Among 10 crystals that contain tin, we look for a band gap of 3.42 eV, within 0.20 eV. Calculations with LAK in VASP test the candidates one after another. Structure relaxation was done separately, with r2SCAN.

Known beforehand is the mean atomic mass of each candidate:

```
candidate   structure  mean atomic mass (u)
InSn3           I-42d                117.74
SnAsPS6            R3                 46.33
SnSiO4             Cc                 35.13
Zn3Sn2O5         Imm2                 51.36
BaSrHfSnO6       P4/n                 61.81
Ni2CuSn         F-43m                 74.91
GeSnO4           P321                 42.56
BaSrHfSnO6        I-4                 61.81
TiGeSnC          P3m1                 62.80
Nb6AlSn          Pm-3                 87.89
```

Earlier results for crystals that contain tin show a trend. Those with a higher mean atomic mass mostly have a smaller band gap. This guides the choice.

Candidate one is Nb6AlSn. Its calculated band gap is 0.00 eV.

Too low. We move to a lower mean atomic mass and pick Zn3Sn2O5 (51.36 u). The result is 1.91 eV.

Below target, so the search turns to a lower mean atomic mass. SnSiO4 has 35.13 u and gives 3.67 eV.

By a straight line through the last two points, the target needs a mean atomic mass near 37.44 u. GeSnO4 is closest, at 42.56 u, and gives 2.96 eV.

After four runs, no match has turned up. The guiding rule, together with these results, places the wanted mean atomic mass between 35.13 u and 42.56 u. No candidate left to try lies inside that window. Of all the crystals computed, SnSiO4 came nearest, with 3.67 eV.